### The volume per atom of BaSrZr2O6 (P4/mmm) as a function of pressure

We seek the pressure that brings the volume per atom of BaSrZr2O6 (P4/mmm) to 14.247 Å³. The tolerance is 0.030 Å³. Calculations use PBEsol in SIESTA 5.4.2. Calculations are available only at 0, 1.5, 3, 4.5 and 6 GPa.

The search begins at 0 GPa, with a result of 14.434 Å³. The value so far is too high. Since pressure lowers the volume per atom, the next run uses 3 GPa. It gives 14.178 Å³. The last two runs suggest, by a straight line, about 2.2 GPa. The closest setting we can use is 1.5 GPa. It yields 14.303 Å³. Between the neighbouring settings 1.5 GPa and 3 GPa, the result passes through the target of 14.247 Å³. Neither setting is within the tolerance. The nearest result is 14.303 Å³ at 1.5 GPa. By linear interpolation, the target would be reached at about 2.2 GPa.